This search goes through 11 crystals of space group C2 for a band gap of 3.050 eV, within 0.100 eV. LDA calculations in the unnamed code treat one candidate at a time.

Earlier calculations give the volume per atom of each candidate:

| candidate | volume per atom (Å³) |
|---|---|
| Ba2SrCo3O6 | 14.66 |
| Cu4AuSn | 13.51 |
| LaLuNb2O8 | 12.24 |
| Zn2Cd4Te4SeS | 28.21 |
| LaNb2AlO8 | 12.38 |
| Mg2ZnCd2HgTe6 | 31.67 |
| LaScTa2O8 | 11.87 |
| ZrHf2GeO8 | 10.50 |
| Li2S3N2O3 | 12.57 |
| In4SeS5 | 21.94 |
| LaScTaNbO8 | 11.84 |

In earlier results for crystals of space group C2, volume per atom and band gap mostly move in opposite directions. A candidate with a larger volume per atom is therefore expected to have a smaller band gap. The search starts with LaScTa2O8, which gives 3.639 eV. That is too high, so the next candidate has a larger volume per atom: Ba2SrCo3O6, at 14.66 Å³. It gives 0.000 eV. A linear estimate from the last two results gives a volume per atom of about 12.32 Å³. The closest remaining candidate is LaNb2AlO8, with 12.38 Å³. It gives 3.035 eV. This crystal meets the target of 3.050 eV, and the search ends after three runs.